## Finding the strain along [0001] under uniaxial stress that gives GaAs (wurtzite) a chosen volume per atom

Sought: the strain along [0001] under uniaxial stress at which GaAs (wurtzite) has a volume per atom of 24.306 Å³, within 0.020 Å³. Calculations with GFN1-xTB in tblite. Only the settings -0.75, 0, +0.75 and +1.5 % are available for runs.

First run at +0.75 % gives 24.186 Å³. Current value: too low. Because stretching a crystal usually gives it more volume, the search moves to +1.5 % and obtains 24.299 Å³. The search is complete after two runs, as this result lies within tolerance.